# Young's modulus of Si (diamond) as a function of share of Si replaced by C: locating a target value

The aim is to find the share of Si replaced by C at which the Young's modulus of Si (diamond) reaches 1062.06 GPa, to within 50.00 GPa. This is answered with PET-OMat-S calculations in UPET. Only the settings 0, 37.5, 62.5, 75 and 100 % are available for these runs.

Run one is made at 37.5 % and gives 292.98 GPa. Too low so far. A second run, needed to establish the direction, is made at 75 % and returns 556.66 GPa. Continuing in the same direction, since the last step did not go far enough, a run at 100 % gives 1066.42 GPa. With this the target of 1062.06 GPa is met to within tolerance, and no further runs are needed. By interpolation between the calculated points, the value would equal 1062.06 GPa at roughly 99.8 %.

A summary of the runs, in the order in which they were undertaken, is given in the following table.

```
share replaced (%)  Young's modulus (GPa)
37.5                               292.98
75                                 556.66
100                               1066.42
```